To find out which biaxial strain in the (001) plane gives Ca2Mg2ScHfGe4 (Amm2) a strain normal to the plane of -0.349 %, within 0.070 %, we carry out a series of PBEsol calculations in GPAW 26.7.0. Calculations are available only at the following settings: -1.6, -0.8, +0.8 and +1.6 %.

We begin at -1.6 % and obtain 0.784 %.

With the result too high, we can rely on a simple physical fact: a crystal that is stretched in a plane usually gets thinner across it. The setting that this suggests next is +0.8 %, and it gives -0.363 %. With -0.363 % at +0.8 %, the target of -0.349 % is met, and the search ends after two runs.